For VF2 (rutile), the biaxial strain in the (001) plane is adjusted until the calculated mean nearest-neighbour distance lies within 0.001 Å of 2.100 Å. All runs use PBE in VASP. Calculations are available only at the following settings: -1, -0.5, 0, +0.5 and +1 %.

Starting at 0 %, the result is 2.093 Å. The current result is too low, and stretching a crystal usually moves its atoms apart. The search therefore moves to +1 %. Result: 2.107 Å. A straight line through the two most recent runs puts the target at roughly +0.50 %. The next run uses +0.5 %, the closest possible setting, and yields 2.100 Å. With this result the target of 2.100 Å is reached within the tolerance, and the search stops.